The goal is an electron affinity of 2.97 eV, within 0.10 eV, found among 16 films that contain carbon. The electron affinity of each candidate is calculated in turn with HSE06@PBE in GPAW. All structures had been relaxed with PBE before these calculations.

For reference, the table below gives the band gap of the candidates, taken from earlier calculations.

| candidate | crystal structure | film | band gap (eV) |
|---|---|---|---|
| SrHfCO(11-20) | R3m | 3.4 Å | 1.253 |
| NaC(110) | I4_1/acd | 4.8 Å | 4.778 |
| Al2CS(11-20) | P3m1 | 5.2 Å | 1.651 |
| NaLiC2(100) | Imm2 | 4.1 Å | 4.852 |
| Si3Pb2C5(100) | C2 | 3.7 Å | 0.956 |
| CaMgC4(010) | Cm | 5.5 Å | 3.675 |
| PbCO3(001) | Pnma | 12.8 Å | 5.005 |
| GeSiC2(110) | I-42d | 11.1 Å, H-capped | 2.947 |
| SnC(110) | zinc blende | 3.6 Å, H-capped | 3.765 |
| BaCO3(11-20) | R3m | 5.4 Å | 5.620 |
| Al2CO(11-20) | P-6m2 | 6.9 Å | 3.227 |
| KCaCO3F(11-20) | P-6m2 | 10.3 Å | 5.654 |
| ZrSiC2(10-10) | P6_3mc | 8.8 Å | 1.258 |
| CsCSN(100) | – | 8 Å, S at the surface | 4.977 |
| Si3GeC2(110) | C222_1 | 13.7 Å | 1.174 |
| Ag2CO3(001) | P2_1/m | 5.0 Å | 2.904 |

The choice is guided by earlier results for films that contain carbon. There, crystals with a larger band gap mostly had a smaller electron affinity.

Candidate one is Al2CS(11-20), which gives 3.38 eV. That is above the target. A crystal with a larger band gap should help, so Ag2CO3(001) (2.904 eV) is next, giving 4.03 eV. Against the rule of thumb, Ag2CO3(001) ends up further from the target. The band gap is not the only thing that matters here. Since the result is too high, we turn to NaC(110), which has a larger band gap (4.778 eV). It gives 0.79 eV. Drawing a straight line through the last two results, the target should lie near a band gap of 3.517 eV. The closest remaining candidate is CaMgC4(010) (3.675 eV), which gave 2.94 eV. That fits the target of 2.97 eV. The crystal is found after four runs.